## Screening crystals of four elements for a chosen minimum direct gap

The problem is to find which of 12 crystals of four elements has a minimum direct gap of 1.057 eV, within 0.100 eV. The minimum direct gap is calculated with SCAN in VASP 6.6.1, for one candidate at a time. Earlier calculations provide the formation energy for every candidate. These values are collected below.

| candidate | formation energy (eV/atom) |
|---|---|
| ZrTiPb2O6 (Pmm2) | -2.654 |
| Li2Be2SbAs (P-6m2) | -0.347 |
| TiAl2PbO6 (P4/mmm) | -2.517 |
| LaTaSn2O6 (Fm-3m) | -2.225 |
| ScAlBi2O6 (R3) | -2.429 |
| BaNa2SiS4 (I-42m) | -1.552 |
| CsSnI2Br (P4/mmm) | -1.248 |
| YScInN3 (I4mm) | -1.338 |
| Ba2ZrSnO6 (P4/mmm) | -3.107 |
| AlGaInAs3 (Imm2) | -0.417 |
| SrHf2PbO6 (P4/mmm) | -3.276 |
| CsGeI2Br (P4/mmm) | -1.141 |

Among crystals of four elements, a higher formation energy has mostly gone together with a smaller minimum direct gap in earlier results. We use this tendency to choose among the candidates. The first candidate is CsGeI2Br. Its minimum direct gap comes out as 0.516 eV. As the result is too low, we proceed to BaNa2SiS4, whose formation energy of -1.552 eV/atom is lower. The calculation gives 3.352 eV. From a linear estimate based on the last two results, the target should lie at a formation energy of about -1.219 eV/atom. The nearest candidate left is CsSnI2Br (-1.248 eV/atom), which gives 0.373 eV. A straight line through the last two results puts the target at a formation energy of about -1.318 eV/atom. Of the remaining candidates, YScInN3 comes nearest (-1.338 eV/atom), and it gives 1.087 eV. The result matches the target of 1.057 eV within the tolerance, so this is the crystal we were looking for.